Setting the lattice parameter c of TiCrAlC (P3m1) by adjusting the pressure

The aim is to find the pressure giving TiCrAlC (P3m1) a lattice parameter c of 26.008 Å, accurate to 0.010 Å. Each run is a PBEsol calculation in VASP. The runs are restricted to 0, 2, 4 and 6 GPa. No other settings can be used.

Starting at 0 GPa, the result is 26.203 Å.

As pressure usually shortens the lattice parameters, and the result so far is too high, 4 GPa is tried next. It yields 26.006 Å.

That is within the tolerance, and the search is complete.

Interpolated between the runs, the setting for exactly 26.008 Å is about 3.96 GPa.